### Search over strain along [1-100] under uniaxial stress for a chosen mean nearest-neighbour distance of CdSe (wurtzite)

The target was a mean nearest-neighbour distance of 2.6368 Å for CdSe (wurtzite), within 0.0008 Å, reached by varying the strain along [1-100] under uniaxial stress. The calculations used PBEsol in the unnamed code. Runs were possible only at -2.4, -1.2, 0, +1.2 and +2.4 %.

The first run, at 0 %, gave 2.6326 Å.

The last value came out too low. As stretching a crystal usually moves its atoms apart, the appropriate side was clear, and +1.2 % produced 2.6347 Å.

A linear estimate from the last two runs put the target near +2.4 %. The run at +2.4 %, the closest setting available, gave 2.6373 Å.

The tolerance was met at this point, and the search for 2.6368 Å was complete.

For reference, each run is listed below in order of execution.

```
strain (%)  mean nearest-neighbour distance (Å)
0                                        2.6326
1.2                                      2.6347
2.4                                      2.6373
```